We want to find the pressure at which Mg2Zn3O5 (I-4m2) has a mean nearest-neighbour distance of 1.94 Å, allowing 0.01 Å either way. Each run is a calculation with rigid-ion Morse in LAMMPS. Runs are available at 0, 3, 6 and 12 GPa and at no other settings.

The first run, at 0 GPa, gives 1.97 Å. The result is too high, and pressure usually brings the atoms closer together. Following that, we choose 6 GPa for the next run and obtain 1.94 Å. This result is close enough to the target, so the search stops after two runs.